The aim is to determine the biaxial strain in the (0001) plane at which the maximum atomic spin moment of GaFe3 (P6_3/mmc) reaches 2.229 μB to within 0.004 μB. The question is addressed through calculations with AM05 in Quantum ESPRESSO. The calculations were performed on crystal structures that had first been relaxed with PBEsol. Runs were possible at -1.5, 0, +1.5 and +3 % only, and the discussion below is confined to these settings.

The search begins at 0 %, where the result is 2.193 μB. The result is too low. Since one run alone does not indicate the direction in which to proceed, a further calculation follows at -1.5 %, which yields 2.149 μB. A linear estimate based on the last two runs places the target near +1.2 %. The closest setting that can be used is +1.5 %, and there the result is 2.220 μB. Since the direction was correct but the step too small, the search proceeds further, to +3 %, where the value is 2.231 μB. At +3 %, the calculation gives 2.231 μB, which satisfies the target of 2.229 μB. In total, four runs were required.

For reference, the following table lists every run in the sequence in which it was performed.

```
strain (%),max. spin moment of an atom (μB)
0,2.193
-1.5,2.149
1.5,2.220
3,2.231
```